Which of these 11 crystals that contain zirconium has a band gap of 4.2 eV, within 0.2 eV? We find out by calculating one candidate after another with vdW-DF-cx in SIESTA. The crystal structures were relaxed beforehand with PBEsol, a different method from the one used here. Known beforehand, the mean atomic mass of the candidates:

```
candidate           mean atomic mass (u)
ZrTiO4 (P2_1)                       33.8
ZrHfO4 (P-4m2)                      55.6
Zr2HfCN2 (P3m1)                     66.8
Zr5Al2C3 (R-3m)                     54.6
Sr2ZrTiO6 (Pmm2)                    41.0
ZrO2 (Pca2_1)                       41.1
Zr2NiPt (Amm2)                     109.1
Zr2SiGeO8 (I-4)                     34.3
ZrSnPb2O6 (P4/mmm)                  72.0
Zr3PbO4F6 (Fm-3m)                   47.1
ZrVWC2 (R3m)                        70.0
```

Among crystals that contain zirconium, a higher mean atomic mass has mostly gone with a smaller band gap in earlier results, so the search uses that.

The first crystal calculated is ZrO2. Result: 3.8 eV.

Below target. Next is Zr2SiGeO8, with a lower mean atomic mass of 34.3 u. Result: 4.0 eV.

This crystal meets the condition, and the search ends here.